To find which of 10 crystals that contain scandium reaches a formation energy of -2.583 eV/atom within 0.090 eV/atom, candidates are calculated in turn with PBE in GPAW 26.7.0.

Earlier calculations provide the volume per atom for every candidate. These values are collected in the following table.

| candidate | volume per atom (Å³) |
|---|---|
| ScGaO3 (R3c) | 11.1 |
| Sc4AlCu3 (Im-3m) | 18.0 |
| ScSn2BiO6 (Imm2) | 15.4 |
| ScAl3Ga4S12 (R3) | 18.7 |
| Li2ScTaCo4 (R-3m) | 12.9 |
| ScAsO4 (I4_1/amd) | 12.0 |
| ScAuGe (P6_3mc) | 19.0 |
| ScVSiGe (Pm) | 16.1 |
| Sc2AlInO6 (R3) | 11.4 |
| ScGeSbS4 (I-4m2) | 22.2 |

Earlier results for crystals that contain scandium show that those with a larger volume per atom mostly have a higher formation energy. This trend guides the choice of the next candidate.

1. The first calculation, for ScVSiGe, yields a formation energy of -0.515 eV/atom.
2. The result lies above the target, so the next choice is ScGaO3, with a smaller volume per atom of 11.1 Å³. This gives -2.635 eV/atom.

This crystal is therefore the one that was looked for, and the search ends here.